Calculations with PBEsol, performed in VASP 6.6.1 for one candidate at a time, are used to find which of 11 crystals of space group P2/m has a formation energy of -2.128 eV/atom to within 0.080 eV/atom. Earlier calculations provide the mean nearest-neighbour distance for every candidate, as given in the following table.

```
candidate  mean nearest-neighbour distance (Å)
ZrGe2SnO8                               1.9349
Ag3PtSn4                                2.7556
Ta3Nb                                   2.8270
Co2CuAg3                                2.5652
AuBiSe4                                 2.5509
ZrTi2VN4                                2.1103
Ti6P5C                                  2.3310
Al5InN6                                 2.0375
Y3Sc2InN6                               2.3200
LuVMo2                                  2.6467
WGe4PbO8                                1.8602
```

The choice of candidates is guided by earlier results for crystals of space group P2/m, in which a larger mean nearest-neighbour distance mostly accompanies a higher formation energy.

Ti6P5C is calculated first. Its formation energy is -1.088 eV/atom. The value is above the target. A smaller mean nearest-neighbour distance is therefore sought, and ZrGe2SnO8 (1.9349 Å) is calculated next, giving -2.149 eV/atom. This crystal therefore meets the target of -2.128 eV/atom, and the search concludes after two runs.